This entry determines, by r2SCAN calculations in the unnamed code, the isotropic strain at which GeTe (R3m) attains a shortest interatomic distance of 2.752 Å within 0.003 Å. The available settings are limited to -5.25, -3.39, -1.38, -1.34 and 0 %. No other settings can be run.

The first run, at 0 %, gives 2.815 Å. So far the result is too high. It is known that stretching the lattice lengthens the bonds. This points me to −1.38 %, and that run gives 2.796 Å. On a straight line through the last two runs the target lies at about −4.576 %, so I go to −5.25 %, the nearest setting on offer. It gives 2.754 Å. This is within the tolerance, so I stop here.

The table below gathers every run from this entry, in the order I carried them out.

```
strain (%)  shortest distance (Å)
0                           2.815
−1.38                       2.796
−5.25                       2.754
```